The task is to identify which of 12 crystals that contain strontium has a volume per atom of 35.9 Å³, within 0.9 Å³. The volume per atom is calculated with PBEsol in VASP, one candidate at a time.

For all candidates, the mean atomic mass is available in advance, as shown below.

| candidate | mean atomic mass (u) |
|---|---|
| SrCaZrSnO6 (P4mm) | 43 |
| Sr3ZrHf2O9 (Cmmm) | 57 |
| SrMgTi2O6 (Fm-3m) | 30 |
| SrBi2S6 (P-31m) | 78 |
| BaSrGe2S6 (P-6m2) | 56 |
| SrCuPdGe2 (I-4m2) | 81 |
| BaSr2Sb2 (Cmc2_1) | 111 |
| SrHfO3 (Pnma) | 63 |
| Sr3Ga (Fm-3m) | 83 |
| BaSrAl8 (Cmmm) | 44 |
| SrZrCO (P3m1) | 52 |
| SrZr2PbS6 (Pmm2) | 67 |

The choice of candidates is guided by earlier results for crystals that contain strontium, in which a higher mean atomic mass mostly accompanies a larger volume per atom.

The first calculation, for SrHfO3, gives 13.4 Å³.

Since the result is too low, the search moves to a higher mean atomic mass. The candidate BaSr2Sb2, whose mean atomic mass is 111 u, gives 38.9 Å³.

The value is above the target. A lower mean atomic mass is therefore sought, and Sr3Ga (83 u) is calculated next, giving 36.0 Å³.

This crystal therefore meets the target of 35.9 Å³, and the search concludes after three runs.